# Biaxial strain in the (0001) plane and the density of states at the Fermi level of VWTe2S2 (P3m1): locating a target value

The task is to find the biaxial strain in the (0001) plane at which VWTe2S2 (P3m1) has a density of states at the Fermi level of 0.419 states/eV per atom. A deviation of 0.008 states/eV per atom is allowed. Each run is a calculation with PBE, done in CP2K. The structures used here come from an earlier relaxation with PBE+D3(BJ). Only the following settings can be computed: 0, +1.5, +3 and +4.5 %.

At +1.5 %, the first calculation gives 0.305 states/eV per atom. Too low. With one point we cannot tell which way to move. So we try +4.5 %. The result is 0.415 states/eV per atom. This meets the target of 0.419 states/eV per atom within the tolerance. The search took two runs.